The aim was to find the pressure that brings the minimum direct gap of Ga2AsP (P3m1) to 1.688 eV, within 0.009 eV. I calculated it with HSE06@PBE in GPAW 26.7.0. All calculations start from structures that I relaxed earlier with PBEsol. The answer has to come from runs at 0, 1.5, 3 and 4.5 GPa, as I cannot run at any other setting.

A first calculation at 0 GPa gives 1.618 eV. The first run was at an extreme setting and gave a value that was too low. Only settings on one side of it remain, so I continued with 3 GPa, which gives 1.743 eV. Drawing a straight line through the last two points puts the target at about 1.7 GPa. At 1.5 GPa, the closest available setting, the result is 1.683 eV. With this result the search is finished, after three runs in total.

All runs are collected in the following table in the order in which they were carried out.

| pressure (GPa) | minimum direct gap (eV) |
|---|---|
| 0 | 1.618 |
| 3 | 1.743 |
| 1.5 | 1.683 |